## What pressure gives Zn2Ge2AsP3 (C2) the density we want?

The question here is which pressure brings the density of Zn2Ge2AsP3 (C2) to 4.51 g/cm³, within 0.01 g/cm³. We answer it with MACE-MPA-0 calculations in MACE. The choice is limited to the settings that can actually be calculated, namely 0, 1.5, 3, 4.5 and 6 GPa.

The first run, at 0 GPa, gives 4.34 g/cm³.

Physics gives a clear hint here, since pressure raises the density. As the value so far is too low, the next step is 3 GPa, which yields 4.51 g/cm³. With this result inside the tolerance, the search is complete after two runs.